The aim is to find which of 10 films with (001) faces has an electron affinity of 2.9 eV, to within 0.1 eV. The electron affinity is calculated with HSE06@PBE in GPAW 26.7.0, one candidate at a time. Before these calculations, the crystal structures were relaxed with PBEsol. Earlier calculations provide the band gap of every candidate, as listed in the following table.

| candidate | crystal structure | film | band gap (eV) |
|---|---|---|---|
| PbS(001) | rock salt | 8.9 Å | 1.4 |
| Na2CdSnS4(001) | I-42m | 13.1 Å | 1.6 |
| AlHO2(001) | Pa-3 | 7.1 Å | 5.8 |
| BaLa2ZrO6(001) | P2_1/c | 6.0 Å | 4.2 |
| MgSnS2(001) | – | 10 Å, Sn at the surface | 1.3 |
| HfSO(001) | P2_13 | 11.3 Å | 3.3 |
| Mg2Zn3F10(001) | – | 8 Å, Mg at the surface | 6.6 |
| SiGe(001) | C2/c | 5.6 Å, H-capped | 2.8 |
| ZrS2(001) | P2_1/c | 12.4 Å | 2.0 |
| PbTe(001) | rock salt | 9.7 Å | 1.1 |

The choice is guided by earlier results for films with (001) faces: within that group, those with a larger band gap mostly show a smaller electron affinity.

The search starts with BaLa2ZrO6(001), which gives 1.6 eV. Too low, so the search moves to a smaller band gap. Na2CdSnS4(001), at 1.6 eV, yields 5.3 eV. On a straight line through the two latest results, the target corresponds to a band gap of about 3.3 eV. Among the remaining candidates HfSO(001) is nearest, with 3.3 eV. Its value is 2.4 eV. A linear estimate based on the last two results puts the required band gap at about 3.0 eV. The nearest candidate left is SiGe(001), with 2.8 eV, and the calculation gives 2.9 eV. This is the crystal sought, as its value is close enough to 2.9 eV.